The task is to find, among 11 crystals that contain scandium, one whose density is 4.1 g/cm³ within 0.2 g/cm³. The density comes from AM05 calculations in SIESTA, run for one candidate at a time. For each candidate the mean atomic mass is already available, as listed here.

| candidate | mean atomic mass (u) |
|---|---|
| SrScCuS3 (Cmcm) | 49 |
| ScAgTeS (Pmm2) | 78 |
| Sc2GaInS6 (P-3m1) | 47 |
| ScTe (P6_3/mmc) | 86 |
| ScInO3 (R-3) | 42 |
| ScInN2 (C2/m) | 47 |
| ScAu (CsCl type) | 121 |
| ScRu2 (P6_3/mmc) | 82 |
| ScAu2BiO4 (P-3m1) | 89 |
| Sc2GaInO6 (P-3m1) | 37 |
| ScAlO3 (R-3c) | 24 |

The choice follows a trend seen in earlier results for crystals that contain scandium: those with a higher mean atomic mass mostly have a higher density as well. First up is ScAu. Its density comes out at 10.7 g/cm³. Too high. The next candidate is Sc2GaInO6, whose mean atomic mass is lower at 37 u, and it gives 5.0 g/cm³. The straight line through the two most recent results crosses the target at a mean atomic mass of about 24 u. ScAlO3, at 24 u, is the closest candidate left and gives 4.2 g/cm³. The value is acceptably close to 4.1 g/cm³, which makes this crystal the answer.